Task: find the biaxial strain in its plane at which the band gap of BiSbTe2S (single layer) reaches 0.782 eV, within 0.007 eV. Calculations use LDA in FLEUR MaX-R8.1. The geometries were taken from a previous relaxation with PBE. Calculations are restricted to the settings -1, -0.5, 0 and +1 %.

At +1 %, the first calculation yields 0.646 eV. With 0 %, the next run gives 0.711 eV. This follows from the first run, which used the outermost setting and returned a value that was too low, so only one side of the range was left to search. The last two runs, joined by a straight line, point to roughly −1.09 %. Run at −1 %: 0.781 eV. This is within tolerance of the target, and the search ends.